A surface energy of 1.13 J/m², within 0.02 J/m², is sought among 10 films with (110) faces that contain tungsten. For this purpose, the candidates are calculated individually with LAMMPS at the EAM level. For each candidate, the mean nearest-neighbour distance has been obtained in earlier calculations. These values are collected in the table below.

```
candidate      crystal structure    film  mean nearest-neighbour distance (Å)
W2Mo(110)                   Cmme   5.1 Å                                 2.65
Re2W5(110)                  C2/m   4.3 Å                                 2.63
TiW2(110)                   C2/m   7.8 Å                                 2.70
TaW(110)                    Cmme   6.6 Å                                 2.70
TiW6(110)                   C2/m   8.6 Å                                 2.69
TaW3(110)                  Fm-3m   4.5 Å                                 2.72
W3Mo2(110)                I4/mmm   8.9 Å                                 2.71
Ta2W2Mo3(110)               C2/m  13.1 Å                                 2.71
Ta3WMo2(110)              P4/mmm   4.5 Å                                 2.72
AuW(110)               CsCl type  18.1 Å                                 2.79
```

In earlier results for films with (110) faces that contain tungsten, the mean nearest-neighbour distance and the surface energy mostly change in opposite directions. This relation, limited to films with (110) faces that contain tungsten, served as a guide in the search.

For TaW3(110), the first candidate, the surface energy is calculated to be 2.40 J/m².

A crystal with a larger mean nearest-neighbour distance is required because the result lies above the target. AuW(110), with a mean nearest-neighbour distance of 2.79 Å, is calculated next and gives 1.14 J/m².

This crystal is thus the one sought, and no further candidates were calculated. In total, two runs were made.